**Progress on adjusting biaxial strain in the (010) plane to bring the strain normal to the plane of Sc7InN8 (C2/m) to a target value**

We want to find the biaxial strain in the (010) plane at which the strain normal to the plane of Sc7InN8 (C2/m) comes to 0.28 %, to within 0.05 %, using PBE calculations in the unnamed plane-wave code. Only the settings -1, -0.5, +0.5 and +1 % are available for runs.

The search begins at -1 %, with a result of 0.51 %.

Our current value was too high. Physics helps here: a crystal that is stretched in a plane usually gets thinner across it. That fixes the side of the next setting, -0.5 %, and the run there gave 0.25 %.

This result is inside the tolerance, so the search is complete.